## Finding the share of O replaced by Se at which Sr2TiO4 (I4/mmm) reaches a chosen distance to the site's neighbours

For Sr2TiO4 (I4/mmm), we look for the share of O replaced by Se at which the distance to the site's neighbours comes to 2.891 Å, allowing a deviation of 0.100 Å. Each run uses MACE-MPA-0 in MACE. Calculations are available only at the following settings: 0, 2.78, 5 and 12.5 %.

Starting at 2.78 %, the calculation yields 2.550 Å. Because the result is too low and one run gives no direction, we add a run at 0 %, which yields 2.009 Å.

The linear estimate from the last two runs is about 4.5 %. Taking the nearest setting, 5 %, we find 2.592 Å. Moving further in the same direction, to 12.5 %, we obtain 3.097 Å. Between the neighbouring settings 5 % and 12.5 % lies the target, 2.891 Å, but neither result is within the tolerance. The search therefore ends without a match. The closest is 12.5 %, giving 3.097 Å. Interpolating in a straight line gives about 9.4 %.

The table below lists every run described above, in the order in which it was made.

```
share replaced (%)  mean distance to neighbours (Å)
2.78                                          2.550
0                                             2.009
5                                             2.592
12.5                                          3.097
```